Crystals that contain lithium: screening for a given mean nearest-neighbour distance

Goal: find which of 14 crystals that contain lithium comes to a mean nearest-neighbour distance of 1.8891 Å, within 0.0400 Å. I ran MACE-MPA-0 in MACE 0.3.16, one candidate after another. For each candidate the mean atomic mass is already known and given here.

```
candidate,structure,mean atomic mass (u)
LiAgSi2B2,P-3m1,32.10
Li2MgSi2O6,R-3,17.30
LiAlS2,R3m,24.51
LiTiO2,P4/mmm,21.70
Li6NCl3,P-3m1,16.20
LiHgO,P4/mmm,74.51
Na2LiNbO4,P-6m2,26.23
LiHf2InO6,Pmm2,57.47
Li2SiPbO4,P3_121,39.15
LiAgB2C2,P-3m1,26.74
Na2Li2B2O5,P1,14.68
LiGaSeS,P3m1,46.92
Li4SiCO6,C2,13.65
LiZr2InNi,Cmmm,72.58
```

Among crystals that contain lithium, a higher mean atomic mass has mostly gone with a larger mean nearest-neighbour distance in earlier results, so I let that guide which candidate to try.

I started with Li2MgSi2O6, which gives 1.7295 Å.

Too low. I moved to LiAgB2C2, whose mean atomic mass is higher at 26.74 u, and got 1.9070 Å.

This is the crystal I was looking for, so the search ends here.